# On the pressure needed for a given minimum direct gap in Mg2ZnO3 (Pmmm)

To find the pressure that brings the minimum direct gap of Mg2ZnO3 (Pmmm) to 2.70 eV within 0.01 eV, runs with PBEsol in GPAW are made at several settings. Runs could be performed at 0, 1.5, 3, 4.5 and 6 GPa and at no other settings.

The search begins at 0 GPa, which gives 2.59 eV. With the first run placed at the extreme end of the range and its result too low, the search could only move in one direction. 3 GPa was therefore tried next, giving 2.69 eV. Since this is within the tolerance of the target value, the search was complete after two runs.